Using UPET with PET-MAD-S 1.6, we vary the biaxial strain in the (11-20) plane for Al4Ag (P-6m2) until its in-plane stress comes to −2.3 GPa, within 0.3 GPa. Calculations can be done at -2, -1, +1 and +2 % only, which sets the resolution of the answer.

A first run at −1 % yields −1.3 GPa. The current result is too high, and more stretching needs more tensile stress. The search accordingly continues with −2 % and obtains −2.5 GPa. That meets the target of −2.3 GPa within the tolerance. The search ends after two runs.